At which biaxial strain in the (100) plane does the volume per atom of Bi4AsTe4Cl (C2/m) come to 31.0 Å³, within 0.1 Å³? We answer this with PBE+D3(BJ) calculations in GPAW 26.7.0. Runs are available at -3, -2, -1 and 0 % and at no other setting.

A first calculation at 0 % gives 31.3 Å³. With the value too high, the study turns to the side that the physics favours, because stretching a crystal usually gives it more volume. It runs -2 % and obtains 30.7 Å³.

The last two runs define a straight line that hits the target at about -1.0 %. We calculate at the nearest available setting, -1 %, which gives 31.0 Å³. This falls inside the tolerance, and no further run is needed.